**The minimum direct gap of ScNbO4 (P-4m2) as a function of pressure**

Target: a minimum direct gap of 3.288 eV for ScNbO4 (P-4m2), within 0.006 eV. Setting: pressure. Method: G0W0@PBE in ABINIT. Before these calculations, all structures had been relaxed with PBEsol. Calculations are available only at 0, 3, 6 and 12 GPa.

The first run, at 12 GPa, gives 3.340 eV.

The search began at an end of the available settings. That result exceeds the target. The next candidate is 6 GPa, on the only side left. It yields 3.284 eV.

The result lies within the tolerance. The search ends after two runs.